The aim is to find, among 12 crystals that contain magnesium, one whose formation energy is -2.081 eV/atom within 0.060 eV/atom. Candidates are done one at a time, with MACE-MPA-0 in MACE. The candidates and their mean nearest-neighbour distances from earlier calculations are listed in the table.

```
candidate   structure  mean nearest-neighbour distance (Å)
MgS         rock salt                                 2.61
MgAg2SiO4         I-4                                 1.89
MgSn2PbO6      P4/mmm                                 2.18
Mg2GeSn2O8       C2/m                                 1.98
Mg2InPO2       I4/mmm                                 2.20
MgCuS2           C2/m                                 2.40
Mg3Cd        P6_3/mmc                                 3.12
MgAu2Sn2Pb        R3m                                 2.85
MgZn3Si4N8         P1                                 1.83
Mg2Cd2SeS3       Amm2                                 2.52
LaLuMgS4         I4mm                                 2.48
Mg8Se3S5         P3m1                                 2.50
```

Among crystals that contain magnesium, those with a larger mean nearest-neighbour distance mostly have a higher formation energy. Earlier results show this. The search uses it. The search starts with Mg8Se3S5. The result is -1.352 eV/atom. That is too high. The next candidate has a smaller mean nearest-neighbour distance. It is Mg2GeSn2O8, at 1.98 Å, and it gives -2.050 eV/atom. This crystal is the one sought. No further candidates need checking.